Sought is the biaxial strain in the (10-10) plane at which BaZrN2 (R-3m) has an in-plane stress of -3.12 GPa, within 0.50 GPa. Calculations with PBEsol in GPAW are used. Results can be obtained at -1.6, -0.8, +0.8 and +1.6 % and at no intermediate or additional settings.

The first run, at +0.8 %, gives 2.65 GPa.

It is known that more stretching needs more tensile stress. With the current value too high, -0.8 % was therefore chosen next, and -2.82 GPa was obtained.

With this, -3.12 GPa is matched within the tolerance after two runs, and the search is closed.